Matching a set ionisation energy across films with (110) faces

The target is an ionisation energy of 5.908 eV, within 0.100 eV. The candidates are 13 films with (110) faces. One candidate at a time is calculated with r2SCAN+rVV10 in the unnamed code.

Earlier calculations give the band gap of each candidate. The table lists these values.

| candidate | crystal structure | film | band gap (eV) |
|---|---|---|---|
| AlN(110) | zinc blende | 9.3 Å | 3.1 |
| AlWO4(110) | C2/m | 4.8 Å | 1.3 |
| YPtSb(110) | half-Heusler | 4.6 Å | 0.2 |
| Cs3AlF6(110) | Fm-3m | 6.5 Å | 5.7 |
| CaF2(110) | fluorite | 9.4 Å | 6.4 |
| LaNiBi(110) | half-Heusler | 9.4 Å | 0.5 |
| BP(110) | zinc blende | 6.4 Å | 0.9 |
| MgSiO3(110) | Cmcm | 7.7 Å | 3.4 |
| HfNiGe(110) | half-Heusler | 8.2 Å | 0.2 |
| PbSe(110) | rock salt | 8.8 Å | 1.3 |
| TiO2(110) | rutile | 12.9 Å | 2.5 |
| HgZnTe2(110) | I-42d | 11.1 Å | 1.3 |
| InAgS2(110) | Pna2_1 | 10.6 Å | 1.1 |

The choice of candidate follows a rule for films with (110) faces. In earlier results, a larger band gap mostly came with a higher ionisation energy.

For YPtSb(110), the first candidate, the ionisation energy is 3.499 eV.

This is below the target. The next candidate should have a larger band gap. The choice is MgSiO3(110) (3.4 eV), which gives 6.326 eV.

The last two results, joined by a straight line, suggest a band gap of about 2.9 eV. Among those left, AlN(110) (3.1 eV) is closest, and it gives 5.860 eV.

This result meets the target of 5.908 eV. The search ends with this crystal.